### Which strain along [0001] under uniaxial stress gives Si3Ge3N8 (P-6) the wanted volume per atom

At which strain along [0001] under uniaxial stress does the volume per atom of Si3Ge3N8 (P-6) reach 11.825 Å³, within 0.010 Å³? We answer this with PET-OMat-S calculations in UPET. Our setup supports runs at 0, +1, +2 and +3 % only.

The search begins at 0 %, with a result of 11.607 Å³. The current result is too low, and stretching a crystal usually gives it more volume. The next run therefore uses +2 % and yields 11.751 Å³. The last two runs, joined by a straight line, point to roughly +3.0 %. At +3 %, the nearest available setting, the result is 11.822 Å³. With the result inside the tolerance around the target of 11.825 Å³, the search finishes after three runs.

The runs described above appear below in the order in which they were carried out.

| strain (%) | volume per atom (Å³) |
|---|---|
| 0 | 11.607 |
| 2 | 11.751 |
| 3 | 11.822 |